In this example we wanted to know at which share of Si replaced by Ge the density of states near the Fermi level of CoNi2Si6 (Immm) reached 0.18 states/eV per atom, within 0.01 states/eV per atom. We answered this with PBE calculations in GPAW. We could only run calculations at 0, 33.3, 50, 83.3 and 100 %, so we limited the search to these settings.

The first run, at 50 %, gave 0.28 states/eV per atom. The value was above the target, but a single run did not show the direction to move in. We tried 100 % next and got 0.38 states/eV per atom. The change went against us, so we tried 0 % on the opposite side. It gave 0.19 states/eV per atom. That result fell within the tolerance of the target, and we ended the search after three runs.

For reference, every run from the steps above is collected here in the order it was carried out.

| share replaced (%) | DOS within 0.4 eV of the Fermi level (states/eV per atom) |
|---|---|
| 50 | 0.28 |
| 100 | 0.38 |
| 0 | 0.19 |